Objective: a lattice parameter c of 10.108 Å ± 0.001 Å for InP3 (R-3m), reached by adjusting the share of P replaced by As. Method: r2SCAN, run in VASP. Only 0, 4.17, 8.33 and 16.67 % are available as settings for the runs.

At 0 %, the first calculation yields 10.105 Å. Setting 8.33 % was chosen next. The first run, at the end of the available range, had given a value below the target, which leaves only settings on one side. The run with 8.33 % gives 10.127 Å. The results at 0 % and 8.33 % bracket the target. A run at 4.17 %, between them, yields 10.108 Å. That meets the target of 10.108 Å within the set tolerance, so no further runs are needed.